For Fe3CoNiPt (P3m1), we ask which biaxial strain in the (0001) plane gives a volume per atom of 11.34 Å³, with a tolerance of 0.02 Å³, and answer it with EAM runs in LAMMPS. Runs can be performed at -2.25, -1.5, -0.75 and 0 %, but not at any intermediate setting.

A first run at 0 % gives 11.46 Å³.

The result so far is too high. Since stretching a crystal usually gives it more volume, we move to -0.75 %, which gives 11.35 Å³. The target is met at -0.75 %, with 11.35 Å³, after two runs.